## Screening crystals of space group Cmmm for a specified formation energy

Problem: 12 crystals of space group Cmmm are candidates for a formation energy of -1.89 eV/atom, within 0.10 eV/atom. We calculate them one by one with r2SCAN in the unnamed plane-wave code. Below, mean nearest-neighbour distance for each candidate, taken from earlier calculations.

```
candidate    mean nearest-neighbour distance (Å)
W2MoS9                                      2.33
ZnCdO2                                      2.02
BaSrPb2O6                                   2.27
W2MoO9                                      1.90
Nb5B6                                       2.10
FeNiCl4                                     2.41
W2MoSe9                                     2.46
TaWSi2Ge2                                   2.67
Hf2NbN                                      2.20
HfSi2SnO8                                   1.84
NaLaZr2O6                                   2.18
Ba4CaZr5O15                                 2.25
```

For crystals of space group Cmmm, earlier results show that those with a larger mean nearest-neighbour distance mostly have a higher formation energy, so the choice follows mean nearest-neighbour distance.

The first candidate is FeNiCl4, with a formation energy of -1.04 eV/atom. This is too high, so a crystal with a smaller mean nearest-neighbour distance comes next: Ba4CaZr5O15, with a mean nearest-neighbour distance of 2.25 Å. It gives -3.56 eV/atom. A linear estimate places the target at about 2.36 Å in mean nearest-neighbour distance. Of the remaining crystals, W2MoS9 (2.33 Å) is nearest. Result: -0.10 eV/atom. A straight line through the last two results puts the target at a mean nearest-neighbour distance of about 2.29 Å. Of the crystals left, BaSrPb2O6 comes nearest (2.27 Å), and it gives -1.89 eV/atom. Its value matches -1.89 eV/atom within the tolerance, so this is the crystal looked for.